Using WC+SOC in Elk 10.4.9, I searched for the pressure at which LiI (rock salt) has a minimum direct gap of 4.116 eV, within 0.020 eV. Before these runs, all structures were relaxed with r2SCAN. Settings other than 0, 0.5, 1 and 2 GPa could not be run, so only those values are covered.

A first run at 0 GPa yields 3.789 eV.

With the first run at the end of the range already too low, the search could only move one way. Running 0.5 GPa gave 3.877 eV.

A straight line through the last two runs reaches the target at about 1.86 GPa. The nearest available setting is 2 GPa, which gives 4.104 eV.

That is within tolerance of the target, so the search stops here.

For reference, this table lists every run from the steps above, in order.

| pressure (GPa) | minimum direct gap (eV) |
|---|---|
| 0 | 3.789 |
| 0.5 | 3.877 |
| 2 | 4.104 |